## Finding the strain along [110] under uniaxial stress that gives KLi2AuO2 (I4mm) a chosen volume per atom

To find where the volume per atom of KLi2AuO2 (I4mm) equals 14.966 Å³ within 0.008 Å³, we vary the strain along [110] under uniaxial stress and calculate each setting with PBE in VASP. We compute this quantity only at 0, +0.5, +1 and +1.5 %.

The first run, at +1.5 %, gives 15.081 Å³.

The value so far is too high. Since stretching a crystal usually gives it more volume, the next run uses +1 %, which gives 15.025 Å³.

A straight line through the last two runs reaches the target at about +0.47 %. The nearest available setting, +0.5 %, gives 14.970 Å³.

This result lies within the tolerance, and the search ends.